Among 9 crystals of space group C2/m, one with a formation energy of -1.4619 eV/atom to within 0.0600 eV/atom is sought. Candidates are calculated one after another, using PET-MAD-S 1.6+D3(BJ) in UPET. Values of mean nearest-neighbour distance for the candidates, as obtained in earlier calculations, are collected below.

```json
[
  {"candidate": "BiSbTe2Se", "mean nearest-neighbour distance (Å)": 2.955},
  {"candidate": "Ga2SeS", "mean nearest-neighbour distance (Å)": 2.363},
  {"candidate": "Sc4AlN5", "mean nearest-neighbour distance (Å)": 2.154},
  {"candidate": "Sc2Al2InN5", "mean nearest-neighbour distance (Å)": 2.108},
  {"candidate": "Y2ScInN4", "mean nearest-neighbour distance (Å)": 2.322},
  {"candidate": "Sc4GaN5", "mean nearest-neighbour distance (Å)": 2.190},
  {"candidate": "Sc4InN5", "mean nearest-neighbour distance (Å)": 2.217},
  {"candidate": "AuBiCl4", "mean nearest-neighbour distance (Å)": 2.709},
  {"candidate": "Bi2Sb2Te5Se", "mean nearest-neighbour distance (Å)": 3.017}
]
```

For crystals of space group C2/m, earlier results indicate that the formation energy is mostly higher where the mean nearest-neighbour distance is larger. This trend is used to select the next candidate.

The first calculation, for Bi2Sb2Te5Se, gives -0.2475 eV/atom. With the value too high, the next choice is Ga2SeS, whose mean nearest-neighbour distance of 2.363 Å is smaller. The calculation gives -0.7626 eV/atom. As the result lies above the target, Sc2Al2InN5 is chosen next for its smaller mean nearest-neighbour distance of 2.108 Å. It yields -1.4510 eV/atom. The result agrees with the target of -1.4619 eV/atom within the tolerance, and this crystal is therefore the one that was sought.